Which pressure brings the lattice parameter a of TaC (rock salt) to 4.4183 Å, within 0.0020 Å? Calculations with PBEsol, carried out in VASP, settle this. The settings open to calculation are 0, 2, 4, 6 and 8 GPa.

A first calculation at 0 GPa gives 4.4433 Å. At this stage the value is too high. Because pressure usually shortens the lattice parameters, the search moves to 2 GPa. The result is 4.4348 Å.

A linear estimate from the last two runs puts the target near 5.9 GPa. We run at 6 GPa, the closest available setting, and obtain 4.4185 Å. With this result the target is met within the tolerance. In total the search took three runs.